**Picking a crystal by its net spin moment per atom outside the frozen 4f shells from crystals of three elements**

Using PBE+U in VASP 6.6.1, I calculate the net spin moment per atom outside the frozen 4f shells of 12 crystals of three elements one by one until one comes to 2.0 μB, within 0.1 μB. Here is the volume per atom of each candidate, as known from previous calculations.

| candidate | structure | volume per atom (Å³) |
|---|---|---|
| PrFeO3 | Pnma | 12.33 |
| Gd2TmRu | Pnma | 26.97 |
| NdVO3 | Pnma | 12.33 |
| Gd2ErZn9 | R-3m | 18.52 |
| Nd3Eu2Bi3 | P6_3/mcm | 33.67 |
| EuHoGa6 | P6_3/mmc | 20.31 |
| SmEu2Ga11 | C2/m | 20.74 |
| Sm7Gd2Co6 | R-3 | 23.33 |
| Nd3Eu2Hg3 | P6_3/mcm | 32.16 |
| NdEu2Cd11 | Immm | 26.05 |
| Er2V2O7 | Fd-3m | 11.56 |
| EuDy2Ge4 | Cmcm | 23.39 |

For crystals of three elements, a larger volume per atom has mostly gone with a larger net spin moment per atom outside the frozen 4f shells in earlier results, and this guides my choice.

1. For Gd2ErZn9, the first candidate, I get a net spin moment per atom outside the frozen 4f shells of 1.3 μB.
2. I need a higher value, so I go to a crystal with a larger volume per atom. For Sm7Gd2Co6, with 23.33 Å³, I get 0.9 μB.
3. With Sm7Gd2Co6 I am further from the target than before, against the rule of thumb. Volume per atom is not all that matters here, and I keep searching. Since the value is too low, I move to Nd3Eu2Hg3, whose volume per atom is larger at 32.16 Å³. The result is 2.0 μB.

So this crystal is the one I wanted, and I stop here.